The aim here is to find the biaxial strain in the (001) plane at which the mean nearest-neighbour distance of Co2Ni2SiGe3 (Pm) reaches 2.304 Å, to within 0.001 Å. This was done with calculations using PBEsol in GPAW. Only a fixed set of settings was available for the calculations, namely -0.8, 0, +0.8 and +1.6 %, so the answer has to be one of these.

The first run, at 0 %, gives 2.299 Å.

It is known that stretching a crystal usually moves its atoms apart. As the result up to this point was too low, this pointed towards +0.8 %, which gave 2.304 Å.

Since this is within the tolerance, the search stopped at this point, having taken two runs.